The task is to find, among 9 crystals that contain titanium, a crystal whose band gap is 0.53 eV within 0.09 eV. Each candidate is computed in turn with PBEsol in ABINIT 10.8.3. The formation energy of each candidate is known from earlier calculations and is listed in the table below.

```
candidate   structure  formation energy (eV/atom)
TiO2         P4_2/nmc                      -3.039
TiGeO4        P-42_1m                      -2.397
Y4Hf3TiO14       R-3m                      -3.586
ZrHf2TiS8       I-42m                      -1.332
TiO2           P2_1/c                      -3.129
HfTi2GeO8          Pm                      -2.802
Hf3TiO8          Immm                      -3.448
TiGa2Ag        P4/mmm                      -0.334
Mg2HfTiO6        I4/m                      -2.863
```

Since earlier results for crystals that contain titanium show that a higher formation energy mostly comes with a smaller band gap, the formation energy serves as a guide.

1. Starting with Mg2HfTiO6, the calculation gives a band gap of 2.62 eV.
2. To bring the value down, TiGa2Ag is calculated (formation energy -0.334 eV/atom, higher): 0.00 eV.
3. As the value falls short of the target, the next candidate should have a lower formation energy. This is ZrHf2TiS8, at -1.332 eV/atom, which gives 0.59 eV.

With this crystal the search ends after three runs.